Search over share of Cl replaced by Br for a target mean nearest-neighbour distance of CuCl (wurtzite)

For CuCl (wurtzite), the share of Cl replaced by Br is sought at which the mean nearest-neighbour distance equals 2.3305 Å to within 0.0070 Å. The runs were made in VASP with PBE. The choice of setting is confined to 0, 16.7, 50, 83.3 and 100 %, as runs cannot be performed anywhere else.

A first run was made at 83.3 %, giving 2.4215 Å.

A second run at 100 % was needed, because the value was too high and one run alone gives no direction. It yielded 2.4757 Å.

According to a straight line through the last two points, the target lies at about 55 %. A run at the nearest setting, 50 %, yielded 2.3743 Å.

Drawing a straight line through the last two results gives about 28 % for the target. At 16.7 %, the nearest setting available, 2.3483 Å was found.

Since the last step moved in the right direction but fell short, a run further on, at 0 %, was made and gave 2.3319 Å.

The result lies within the tolerance of the target, and no further runs are made. In total, five runs were required.